Biaxial strain in the (001) plane as a route to a target band gap in Na3ScF6 (P2_1/c)

Calculations with r2SCAN in VASP 6.6.1 are used to find the biaxial strain in the (001) plane at which Na3ScF6 (P2_1/c) has a band gap of 7.800 eV. A deviation of up to 0.010 eV is accepted. The structures come from an earlier relaxation with PBEsol. The search is limited to the settings -2, -1, 0, +1 and +2 %, since runs are possible there and nowhere else.

Starting at 0 %, the calculation gives 7.891 eV. The value lies above the target. Since the direction is not yet known, a second run follows at -2 %. It gives 7.993 eV. Drawing a straight line through the last two results puts the target near +1.8 %. The next run is at +2 %, the nearest setting available, and gives 7.700 eV. A linear estimate from the last two runs points to about +0.6 %. The closest setting on offer is +1 %. It gives 7.799 eV. This is within the tolerance. The search is complete.

For reference, the runs described so far are listed below in their original order.

| strain (%) | band gap (eV) |
|---|---|
| 0 | 7.891 |
| -2 | 7.993 |
| 2 | 7.700 |
| 1 | 7.799 |